Finding the pressure that gives NaH2ClO (Cmcm) a chosen band gap

We seek the pressure at which NaH2ClO (Cmcm) has a band gap of 6.084 eV, to within 0.030 eV, and we use r2SCAN in VASP 6.6.1 to find it. A relaxation with PBEsol precedes these calculations and fixes the crystal structures. The setting must come from the list 0, 1.5, 3 and 4.5 GPa, as these are the only values at which a run is possible.

We start the search at 4.5 GPa, which gives 6.383 eV. With the first run at the outermost setting and its value too high, all remaining settings lie on a single side. The calculation therefore continues with 1.5 GPa, which yields 6.082 eV. This meets the target 6.084 eV within the tolerance and ends the search after two runs. Interpolating between the runs, we expect exactly 6.084 eV at about 1.52 GPa.